## Finding a target mean nearest-neighbour distance for Al2B3P3N2 (Cm) by varying the strain along [010] under uniaxial stress

Here we search for the strain along [010] under uniaxial stress that gives Al2B3P3N2 (Cm) a mean nearest-neighbour distance of 1.764 Å, with a tolerance of 0.001 Å, by running LDA calculations in VASP. Runs are available at -1.5, 0, +1.5 and +3 % and at no other settings.

Our starting point is +3 %, which gives 1.770 Å.

The value so far is too high. We know that stretching a crystal usually moves its atoms apart, so the next setting to try is 0 %. It gives 1.764 Å. This is within the tolerance of the target, so the search ends here after two runs.